The question is at which thickness of a film with (11-20) faces the electron affinity of Hg2TeSe (P3m1) reaches 4.295 eV, within 0.040 eV. Calculations with PBEsol in VASP answer it. We can run calculations at the following settings only: 4.5, 6.7, 8.9 and 11.2 Å.

The first run is at 11.2 Å. It gives 4.634 eV.
With the starting setting at the edge of what is available and its result above the target, the search can only proceed in one direction. It moves to 8.9 Å, where the calculation returns 4.466 eV.
The change was in the right direction. It was too small. A run further on, at 6.7 Å, gives 4.280 eV.
This is within the tolerance of the target. The search stops here.